At which biaxial strain in the (001) plane does the volume per atom of K2CuSb (Cmcm) reach 34.07 Å³ within 0.08 Å³? Determined by calculations with PBE in VASP 6.6.1. Of all settings, only -2, -1, 0, +1 and +2 % can be used for runs.

First run at −2 % gives 32.76 Å³. The result is too low, and stretching a crystal usually gives it more volume. The search therefore continues with 0 %, giving 33.46 Å³. A straight line through the last two results points to about +1.7 %. The nearest setting, +2 %, gives 34.21 Å³. The runs at 0 % and +2 % bracket the target. Next, +1 % between them, giving 33.83 Å³. No setting meets the target of 34.07 Å³. The neighbouring settings +1 % and +2 % bracket it, but neither is within tolerance. Closest is +2 % with 34.21 Å³. A linear interpolation reaches the target at about +1.6 %.

The runs described above, in order:

```
strain (%)	volume per atom (Å³)
-2	32.76
0	33.46
2	34.21
1	33.83
```